For CoSi2 (fluorite), the lattice parameter a depends on the share of Co replaced by Ru. Runs with MACE-MPA-0 in MACE are used to find where it equals 5.506 Å, within 0.030 Å. Runs are possible at 0, 25, 75 and 100 % and at no other setting.

The search starts at 75 %, where the value is 5.597 Å.

The value exceeds the target. To learn the direction, we try 100 %, which gives 5.681 Å.

The last two runs define a straight line. It meets the target at roughly 48 %, so the next run is at 25 %. The value is 5.445 Å.

The settings 25 % and 75 % are neighbours in the list of those available. The target of 5.506 Å lies between their results. Neither result falls within the tolerance. The closer of the two is 25 %, with 5.445 Å. A straight line between the two results reaches the target at about 45 %.